Calculations with PBEsol in the unnamed plane-wave code, done one candidate at a time, were used to find which of 11 crystals of space group Pm-3m has a shortest interatomic distance of 2.65 Å, within 0.03 Å. The mean atomic mass of each candidate is already known:

```
candidate	mean atomic mass (u)
Ca3SbN	51.20
Cs3AuS	125.55
Mg3PbO	59.22
Ba3SiO	91.21
Mn3SiN	41.38
Mn3GaC	49.31
LaB6	29.11
MnTlF3	63.26
Ir	192.22
W3N4	86.79
Cr	52.00
```

Previous results for crystals of space group Pm-3m say that a higher mean atomic mass mostly means a larger shortest interatomic distance, at least within this group. The search relies on that.

1. First candidate: Mg3PbO, with a shortest interatomic distance of 2.19 Å.
2. Since the value is too low, a higher mean atomic mass is needed. Ba3SiO, with 91.21 u, gives 2.65 Å.

That is close enough to 2.65 Å to be within the tolerance, so this crystal is the one sought.